Calculations with PBE in VASP 6.6.1 are used to determine the share of P replaced by As at which the refractive index of AlP (zinc blende) equals 2.914, within 0.010. Calculations are available only at the following settings: 0, 25, 75 and 100 %.

At 0 %, the first run yields 2.853.

The first run used the extreme setting at one end of the available range, and its value was already too low. Only settings on one side of it could therefore raise the value, and the next run used 25 %, which gave 2.908. The result agrees with the target of 2.914 within the tolerance, so no further runs were made.